So we have 12 crystals of space group P2_1 to pick from. Target minimum direct gap: 3.4 eV, tolerance 0.1 eV. Calculations are PBE in CP2K, one crystal at a time.

First, the formation energy of each candidate. These come from earlier calculations.

| candidate | formation energy (eV/atom) |
|---|---|
| HfTiO4 | -3.2848 |
| YAlInN3 | -0.9624 |
| SiPbO4 | -1.6245 |
| TiSiO4 | -2.8110 |
| Ru4Si3Ge | -0.4982 |
| LuNbO4 | -3.0515 |
| CoAsP | -0.3365 |
| HfSiO4 | -3.0626 |
| ZrHfO4 | -3.5287 |
| YTaO4 | -3.2424 |
| YInPb2Te5 | -0.7411 |
| NbAlO4 | -2.6077 |

Earlier results on crystals of space group P2_1 tell us something. Formation energies and minimum direct gaps mostly move in opposite directions there. A higher formation energy points to a smaller minimum direct gap. That guides the search.

First candidate: TiSiO4. Result: 3.6 eV. That's above the target. We go for a higher formation energy: NbAlO4, with -2.6077 eV/atom. Result: 3.4 eV. So the answer is NbAlO4, with 3.4 eV. We needed two runs to get there.